Target: a density of 6.2 g/cm³, within 0.1 g/cm³. Candidates: 14 crystals that contain zirconium. Method: PET-OMAD-S in UPET 0.3.1, one candidate per run. The table below gives the mean atomic mass for each candidate.

| candidate | mean atomic mass (u) |
|---|---|
| ZrSiGe4N8 (R3m) | 37.28 |
| ZrHf2TiSi4 (Pmm2) | 76.05 |
| ZrTi2N2O (I4mm) | 38.50 |
| Zr4NbN5 (R-3m) | 52.78 |
| Zr3Ge3N8 (R3) | 43.12 |
| Zr2HfGeO8 (I-4) | 46.80 |
| ZrHfPb2O6 (R3m) | 78.01 |
| Zr3Hf4N7 (R-3m) | 77.55 |
| BaSrZrHfO6 (F-43m) | 59.07 |
| Zr4AuP (P4/mcc) | 98.81 |
| ZrTiN (Pmn2_1) | 51.03 |
| ZrHf2MoSi4 (Pmmm) | 82.06 |
| ZrHfO4 (C2/m) | 55.62 |
| ZrHfSi2 (P4/mmm) | 81.47 |

Earlier results for crystals that contain zirconium show that those with a higher mean atomic mass mostly have a higher density. This guides the choice of candidates.

Starting with BaSrZrHfO6, the result is 6.9 g/cm³.

Above target. Next is ZrTiN, with a lower mean atomic mass (51.03 u). Result: 6.1 g/cm³.

With this result the target of 6.2 g/cm³ is met. This is the crystal sought.